The question considered is which of 14 point defects in crystals that contain sulfur reaches a change in volume per atom of -1.13 %, with a tolerance of 0.20 %. The change in volume per atom is computed candidate by candidate, with rev-vdW-DF2 in VASP.

The table below lists, for each candidate, the distance to the site's neighbours obtained in earlier calculations.

```
candidate,crystal structure,defect,mean distance to neighbours (Å)
NbSnSe2S2,P3m1,"Ta-doped, cell of 24 atoms",2.57
GeSb2S4,R3m,"Pb-doped, cell of 28 atoms",2.90
Mo4Se7S,P3m1,"W-doped, cell of 36 atoms",2.54
TiSn2S6,P-3m1,"Sb-doped, cell of 36 atoms",2.61
Pt3Te2Se2S2,P3m1,"N-doped, cell of 36 atoms",2.22
ZrTiSeS3,P3m1,"Lu-doped, cell of 24 atoms",2.61
ZrTi2Se3S3,P3m1,16.7% As,2.67
GaIn3Se2S2,Pm,12.5% Br,2.83
NbW2MoS8,Pmm2,"Fe-doped, cell of 24 atoms",2.34
NbWMo2S8,Pmm2,"Sb-doped, cell of 24 atoms",2.59
CrGaS2Br2,Pmm2,25% Hg,2.74
Sb2S3,Pnma,"I-doped, cell of 40 atoms",3.04
Pt3Se5S,P3m1,"Cr-doped, cell of 36 atoms",2.49
Mo2TeSeS2,P3m1,"As-doped, cell of 24 atoms",2.56
```

Earlier results for point defects in crystals that contain sulfur show that those with a larger distance to the site's neighbours mostly have a larger change in volume per atom. This guides the choice of the next candidate.

1. The first calculation, for Sb-doped NbWMo2S8, yields 4.42 %.
2. The value is above the target. Next comes a crystal with a smaller distance to the site's neighbours: Fe-doped NbW2MoS8, at 2.34 Å. Its result is -1.15 %.

The search therefore ends with this crystal, having required two runs in total.